In this part we want to find which of 12 crystals that contain tantalum has a formation energy of -0.628 eV/atom, within 0.030 eV/atom. The formation energy is calculated for one candidate at a time with RPBE in VASP 6.6.1. The table below lists the mean nearest-neighbour distance of each candidate, taken from earlier calculations.

| candidate | mean nearest-neighbour distance (Å) |
|---|---|
| Ti2TaNbAl8Ni4 (Fmm2) | 2.5892 |
| TaO2 (rutile) | 2.0354 |
| TiTaC (P3m1) | 2.1684 |
| Ta3WC2 (P3m1) | 2.1822 |
| Ta3NbN4 (C2) | 2.2335 |
| Ta3NbV2N6 (P3) | 2.0539 |
| TaBiN2Cl2 (Cmmm) | 2.2650 |
| TaWC (P3m1) | 2.1585 |
| TaC (rock salt) | 2.2485 |
| TaCo2Ag (Heusler) | 2.6323 |
| TaNbC (P3m1) | 2.2078 |
| TaNbN2 (Pc) | 2.2311 |

Previous results for crystals that contain tantalum suggest that the mean nearest-neighbour distance and the formation energy tend to rise together: a larger mean nearest-neighbour distance mostly means a higher formation energy. We let this guide our choice.

The first candidate is Ta3NbN4, and its formation energy comes out as -0.952 eV/atom. The result is too low. TaBiN2Cl2, with a mean nearest-neighbour distance of 2.2650 Å, is a candidate with a larger mean nearest-neighbour distance, and it gives -0.278 eV/atom. The value is above the target, so we picked TaC, which has a smaller mean nearest-neighbour distance (2.2485 Å). Its result is -0.642 eV/atom. This matches -0.628 eV/atom within the tolerance, so the search is over.